## Selecting one of the crystals that contain aluminium by its Debye temperature

Among 11 crystals that contain aluminium, I searched for one whose Debye temperature equals 211.8 K to within 10.0 K, using PET-OMAD-S calculations in UPET 0.3.1, one candidate at a time.

The following table lists the mean atomic mass of each candidate, which was known before the search.

| candidate | structure | mean atomic mass (u) |
|---|---|---|
| Al2GaPN2 | Cm | 30.45 |
| TiAl6Mo | C2/m | 38.21 |
| AlGa2In3Sb6 | P1 | 103.45 |
| TaAl3 | P4/mmm | 65.47 |
| Al3InBAs5 | R3m | 58.12 |
| GaAl3As4 | R3m | 56.29 |
| AlGaS3 | R3c | 38.58 |
| Al2AsP | P4/mmm | 39.96 |
| Al2InSb3 | I-4m2 | 89.01 |
| Al2In2SbAs2P | C2 | 73.27 |
| Li3Al2 | R-3m | 14.96 |

For crystals that contain aluminium, earlier calculations show that the Debye temperature mostly falls as the mean atomic mass rises: a higher mean atomic mass usually comes with a lower Debye temperature. This guided my choice.

For the first candidate, TiAl6Mo, the calculation gives 582.2 K.

The value is above the target. Moving to a higher mean atomic mass, I calculated AlGa2In3Sb6, whose mean atomic mass is 103.45 u, and found 207.1 K.

The search therefore ends here, with this crystal as the one sought.